**Screening films with (001) faces for a given ionisation energy**

Among 10 films with (001) faces, which has an ionisation energy of 3.4 eV, within 0.1 eV? To find out, we calculated the ionisation energy of one candidate at a time with HSE06@PBE in GPAW 26.7.0. The geometries entering these calculations come from a prior relaxation with r2SCAN.

The following table lists the band gap of each candidate, taken from earlier calculations.

```
candidate     crystal structure                     film  band gap (eV)
SiGeO4(001)              P2_1/c                    7.0 Å           4.88
MgSe(001)             rock salt                    8.2 Å           2.75
CsRb2I3(001)                  –  12 Å, Rb at the surface           4.57
Cs2Se(001)                 Pnma                   10.7 Å           2.31
NaCl(001)             rock salt                   11.2 Å           6.38
MgC2(001)                I4/mmm                   14.1 Å           3.34
InI(001)                   Cmcm                    9.3 Å           2.33
CsI3(001)                  Pnma                    5.2 Å           2.99
GeO2(001)              P4_12_12                   10.8 Å           4.13
CaI2(001)                  Pnnm                   13.7 Å           4.78
```

Earlier results for films with (001) faces show that those with a larger band gap mostly have a higher ionisation energy. We use this to guide the choice of candidates.

The search begins with MgC2(001). Its ionisation energy is 7.6 eV. Too high a value calls for a smaller band gap. The next candidate is Cs2Se(001), at 2.31 eV, and it gives 3.4 eV. This crystal is the one we were looking for, and the search ends here.